Among 10 point defects in crystals that contain gallium, the one with a defect formation energy of 5.48 eV, within 0.20 eV, was sought by calculating one candidate after another with PET-OMat-S in UPET.

Previous calculations supply the maximum shift of a host atom for all candidates, listed in the table that follows.

\begin{tabular}{lrrr}
\hline
candidate & crystal structure & defect & max. shift of a host atom (Å) \\
\hline
AlGa5As6 & P3m1 & Al-on-As antisite (site 2 of 6), cell of 36 atoms & 0.040 \\
Al4Ga2Sb5As & P3m1 & Sb vacancy (site 2 of 5), cell of 35 atoms & 0.791 \\
GaIn3Sb4 & I-42m & Ga vacancy, cell of 39 atoms & 0.399 \\
GaAl3N4 & P-43m & H interstitial, cell of 33 atoms & 0.150 \\
AlGaO3 & Cm & Ga vacancy (6-fold site), cell of 29 atoms & 0.303 \\
Ga6Sb2As3P & P3m1 & As vacancy (site 1 of 3), cell of 35 atoms & 2.689 \\
GaInAsP & C222 & P-on-As antisite, −2.4\% biaxial strain in the (110) plane, cell of 32 atoms & 0.065 \\
Ga3InN4 & P6\_3mc & Ga interstitial, cell of 49 atoms & 1.187 \\
GaAlP2 & Cm & P vacancy (site 2 of 6), cell of 35 atoms & 0.142 \\
La3Mg3Ga2Tl & P3 & Ga-on-Mg antisite, cell of 27 atoms & 0.060 \\
\hline
\end{tabular}

Among point defects in crystals that contain gallium, a larger maximum shift of a host atom has mostly gone along with a higher defect formation energy in earlier results, which served as a guide in this search.

The first candidate is the Ga vacancy in GaIn3Sb4, whose defect formation energy comes out as 1.86 eV.

As the result falls short of the target, the Ga interstitial in Ga3InN4, with a larger maximum shift of a host atom of 1.187 Å, is calculated next and gives 5.61 eV.

This crystal meets the target within the tolerance and ends the search.